Which biaxial strain in the (111) plane gives Cs2AgSbCl6 (Fm-3m) a volume per atom of 29.98 Å³, to within 0.04 Å³? This is determined by calculations with WC in SIESTA. Calculations are limited to 0, +1.2, +2.4 and +3.6 %.

Run 1, at +1.2 %: 29.49 Å³. The result so far is too low, and stretching a crystal usually gives it more volume. This points to +3.6 %. Result: 30.00 Å³.

This matches the target within tolerance. Two runs in total. By interpolation, the setting for exactly 29.98 Å³ is about +3.51 %.